I want to find, among 13 crystals that contain rubidium, one with a band gap of 2.1 eV, within 0.2 eV. I compute the candidates one after another with AM05 in VASP. The geometries had been relaxed with PBE before I ran these calculations.

The candidates and their known mean atomic masses:

| candidate | structure | mean atomic mass (u) |
|---|---|---|
| CsRbBr8 | Pc | 86 |
| Rb4Cd2CS2 | P4/mmm | 71 |
| RbRuMoAs2 | I-4m2 | 86 |
| Cs3RbF4 | Cmmm | 70 |
| CsRbCl8 | Pc | 50 |
| CsRbKScH6 | F-43m | 31 |
| RbAlCuN2 | P-4m2 | 41 |
| Rb2CdSnI6 | P4/m | 116 |
| RbBiO2 | C2/c | 82 |
| CsRbPtBr3Cl3 | R3m | 84 |
| CsRbP2H4O8 | Pm | 26 |
| Rb2KScH6 | Fm-3m | 26 |
| Rb2BrCl | P4mm | 72 |

I guide the choice by a trend seen in earlier results for crystals that contain rubidium: those with a higher mean atomic mass mostly have a smaller band gap. The first candidate is CsRbPtBr3Cl3, which gives 1.7 eV. With the result below the target, I go to a lower mean atomic mass and calculate RbBiO2 (82 u). It gives 2.2 eV. The result is close enough to 2.1 eV, so this crystal is my answer.